We searched 9 crystals that contain vanadium for one with a density of states near the Fermi level of 0.477 states/eV per atom, within 0.030 states/eV per atom, computing the density of states near the Fermi level of each candidate in turn with PBEsol in VASP.

Earlier calculations give the volume per atom of each candidate, listed below.

<table>
<tr><th>candidate</th><th>volume per atom (Å³)</th></tr>
<tr><td>TiTaVC3 (I4mm)</td><td>10.0</td></tr>
<tr><td>ScVCu2 (P4/mmm)</td><td>14.6</td></tr>
<tr><td>VMnPb2O6 (Pmm2)</td><td>11.9</td></tr>
<tr><td>V3Cu (Pm-3n)</td><td>12.6</td></tr>
<tr><td>TiTa2VB4 (P2/m)</td><td>11.1</td></tr>
<tr><td>Ta2VCN2 (P3m1)</td><td>10.2</td></tr>
<tr><td>VCrBi2 (P-3m1)</td><td>21.7</td></tr>
<tr><td>VPdGe (P4/nmm)</td><td>14.6</td></tr>
<tr><td>Ti4VN5 (Immm)</td><td>9.1</td></tr>
</table>

Among crystals that contain vanadium, a larger volume per atom has mostly gone with a higher density of states near the Fermi level in earlier results, and this guides which candidate to try.

Starting with ScVCu2, we obtain 0.998 states/eV per atom.

The value is above the target, and the next candidate therefore has a smaller volume per atom. For Ta2VCN2, with 10.2 Å³, the result is 0.488 states/eV per atom.

This is within the tolerance, so the crystal sought has been found after two runs.